The task is to find which of 15 crystals of space group P-4m2 has a lattice thermal conductivity at 300 K of 42.52 W/(m K), within 3.00 W/(m K). For this, the lattice thermal conductivity at 300 K of one candidate after another is calculated with PBEsol, using VASP.

From earlier calculations, the Debye temperature is already available for every candidate. These values are shown below.

| candidate | elastic Debye temperature (K) |
|---|---|
| AlInAs2 | 293 |
| Si7Ge | 567 |
| ZnCdO2 | 279 |
| MgCdTe2 | 167 |
| ZnCdSe2 | 221 |
| GaInAs2 | 272 |
| Si3Ge | 521 |
| Li2Zn2AsP | 440 |
| Zn3CdSe4 | 245 |
| Ga3InP4 | 388 |
| MgCdS2 | 262 |
| Cd3HgS4 | 202 |
| ScAl2Ga3N6 | 602 |
| B2SbAs | 549 |
| ScAlN2 | 601 |

Earlier results for crystals of space group P-4m2 show that those with a higher Debye temperature mostly have a higher lattice thermal conductivity at 300 K. This is used to guide the choice of the next candidate.

The first candidate is Cd3HgS4, for which a lattice thermal conductivity at 300 K of 2.57 W/(m K) is obtained.

This result is too low, so a crystal with a higher Debye temperature is chosen next: AlInAs2, whose Debye temperature is 293 K. It gives 20.00 W/(m K).

By a linear estimate through the last two points, a Debye temperature of about 411 K would be needed. Of the candidates not yet calculated, Ga3InP4 comes nearest, at 388 K, and its result is 43.28 W/(m K).

The crystal that was sought has thus been found.